## The c-axis thermal expansion coefficient at 300 K across crystals of space group P4/nmm: locating a target value

Which of 12 crystals of space group P4/nmm has a c-axis thermal expansion coefficient at 300 K of 7.76 ×10⁻⁶/K (tolerance 0.90 ×10⁻⁶/K)? Candidates are evaluated sequentially with PBEsol in VASP 6.6.1. From earlier calculations, the candidates have the following shear moduli:

```
candidate	shear modulus (GPa)
KLiS	19
CuW	70
NaAlSi	21
KCdSb	13
HfSiS	104
BaICl	13
KCdP	20
KCdBi	11
CsLiSe	13
ZrSiO	121
BaHI	17
KCdAs	17
```

Among crystals of space group P4/nmm, previous calculations indicate that those with a higher shear modulus mostly have a smaller c-axis thermal expansion coefficient at 300 K, which is used to select the next candidate. Starting with KCdP, the c-axis thermal expansion coefficient at 300 K is 21.30 ×10⁻⁶/K. The next candidate, CuW, has a higher shear modulus of 70 GPa, chosen because the last result was too high. Its result is 15.86 ×10⁻⁶/K. This is above the target, so the next candidate has a higher shear modulus: HfSiS, with a shear modulus of 104 GPa. It gives 8.33 ×10⁻⁶/K. This crystal meets the criterion. The search ends after three runs.